### Tuning SnS (Pnma) to a wanted uniaxial stress by varying the strain along [001] under uniaxial stress

To find the strain along [001] under uniaxial stress that brings the uniaxial stress of SnS (Pnma) to 0.45 GPa (within 0.05 GPa), I ran a series of PBEsol calculations with VASP. Only the following settings are available for the runs: -2, -1, +1 and +2 %.

The first run, at -1 %, gives -0.30 GPa. At this point the result is too low. The physics helps here: more stretching needs more tensile stress. So +2 % is the sensible next step, and it returns 0.45 GPa. That meets the target within the tolerance, and the search ends here.